This part of the data set records a search for the biaxial strain in its plane that brings the mean nearest-neighbour distance of Bi4Te3Se3 (single layer) to 2.997 Å, to within 0.001 Å, using calculations with PBE in GPAW 26.7.0. Calculations in this data set can be run only at 0, +0.75, +1.5 and +2.25 %, and no intermediate settings are available.

A first calculation at 0 % returns 2.979 Å. The result up to here was too low. Given that stretching a crystal usually moves its atoms apart, the appropriate next setting was +0.75 %, and it gave 2.985 Å. From a straight line through the previous two points, the target should lie at about +2.25 %. The run at +2.25 %, the closest setting available, returns 2.997 Å. This is within the tolerance of the target, so the search ended here after three runs.